For In2SeS (R3m), the strain along [0001] under uniaxial stress was sought at which the transverse strain equals -0.226 %, within 0.020 %. The answer was obtained from PBE+D3(BJ) calculations in GPAW. The answer has to be looked for among -1.5, -0.75, +0.75 and +1.5 %, since runs are possible at these settings only.

First, a run at -0.75 % was made, giving 0.123 %. It is known that a crystal that is stretched in one direction usually shrinks across it. With the current value too high, the search was therefore moved to +1.5 %, where -0.215 % was found. With this result the target of -0.226 % is reached within the tolerance, and the search was ended after two runs.